Which biaxial strain in the (0001) plane brings the minimum direct gap of Al2O3 (R-3c) to 8.12 eV within 0.02 eV? HSE06@PBE runs in GPAW decide it. Structures were relaxed beforehand with PBEsol. Only -0.5, 0, +0.5 and +1 % are available as settings.

Run 1, at 0 %, gives 7.98 eV.

Too low, and the direction is not yet known, so a second run at +1 %: 7.66 eV.

By a linear estimate the target lies at about -0.44 %. Next run at -0.5 %, the nearest setting: 8.13 eV.

This lies within tolerance. No further runs are needed.